At what strain along [110] under uniaxial stress does MgAl2O4 (spinel) reach a minimum direct gap of 8.229 eV, to within 0.009 eV? Calculations with mTASK in VASP answer this. Before these calculations, all structures had been relaxed using r2SCAN. Only the settings -1, 0, +1 and +2 % are available for runs.

The first run, at 0 %, gives 8.321 eV. That is too high, and a single run does not show which way to go, so a second run is made at +2 %. It gives 8.141 eV.

A straight line through the last two runs reaches the target at about +1.0 %. The nearest available setting is +1 %, which gives 8.231 eV. The result lies within the tolerance, which ends the search after three runs.